**Volume per atom of TiFe2O5 (Cmcm) as a function of biaxial strain in the (100) plane, and where it meets the target**

At what biaxial strain in the (100) plane does the volume per atom of TiFe2O5 (Cmcm) come to 12.158 Å³, within 0.030 Å³? The runs below, done with CHGNet 0.3.0 in the chgnet package, answer this. Keep in mind that we can run it at -1.5, 0, +1.5 and +3 %, and at no other setting.

The first run, at 0 %, gave 11.826 Å³. The value so far is too low. Since stretching a crystal usually gives it more volume, the next setting belongs on the side that corrects this, so I tried +3 %, which gives 12.170 Å³. That meets the target within the tolerance, so there was no need to go further. In all, the search used two runs. Between the runs, an interpolation puts exactly 12.158 Å³ at about +2.90 %.